We look for the biaxial strain in the (11-20) plane that brings the in-plane stress of LiNbO2 (P6_3/mmc) to 6.9 GPa, with a tolerance of 0.7 GPa. The calculations use PBEsol as implemented in VASP 6.6.1. The calculations are limited to a fixed set of settings, namely -2, -1, +1 and +2 %.

The search begins at −2 %, with a result of −8.0 GPa.

It is well established that more stretching needs more tensile stress. With the current value too low, the sensible next choice is +1 %, and it yields 3.5 GPa.

A straight line through the last two runs reaches the target at about +1.9 %. The nearest available setting is +2 %, which gives 6.6 GPa.

The result falls within the tolerance, which completes the search in three runs.